### Screening of crystals that contain oxygen for a target mean nearest-neighbour distance

Calculations with revTPSS in VASP 6.6.1 were run one candidate at a time to find which of 10 crystals that contain oxygen gives a mean nearest-neighbour distance of 1.50 Å within 0.02 Å. The candidates and their known mean atomic mass were as follows.

```
candidate         structure  mean atomic mass (u)
ScInO3                  R32                  41.6
K2TaBiO6             P4/mmm                  56.4
LiBO2                P2_1/c                  12.4
BaBiO3     cubic perovskite                  78.9
SrNbO3     cubic perovskite                  45.7
IrO2                 rutile                  74.7
LaScAl2O6             P-3m1                  33.4
Si3SnO8                C2/m                  27.6
BaTaO3     cubic perovskite                  73.3
Mg3SeO2               P-3m1                  30.6
```

For crystals that contain oxygen, earlier results indicated that the mean nearest-neighbour distance was mostly larger where the mean atomic mass was higher. The search made use of this. The search started with Si3SnO8, which gave 1.81 Å. To bring the value down, a lower mean atomic mass was needed. LiBO2, at 12.4 u, was calculated and returned 1.50 Å. This crystal matched the requirement, and the search ended after two runs.